The task is to determine the pressure that brings the lattice parameter c of Nb2SiC (R-3m) to 19.20 Å within 0.02 Å. All runs use PET-MAD-S 1.6 in UPET. The accessible settings are limited to 0, 5, 10 and 15 GPa.

Run 1 at 15 GPa: 18.94 Å. Value so far: too low. Known behaviour: pressure usually shortens the lattice parameters. Next setting: 10 GPa, result 19.07 Å. The last two runs, joined by a straight line, give an estimate of about 5.0 GPa. The next run is at 5 GPa, the nearest setting available, and gives 19.19 Å. The result meets the target of 19.20 Å within tolerance. The search ends after three runs.

For reference, the runs described above are tabulated here in chronological order.

| pressure (GPa) | c (Å) |
|---|---|
| 15 | 18.94 |
| 10 | 19.07 |
| 5 | 19.19 |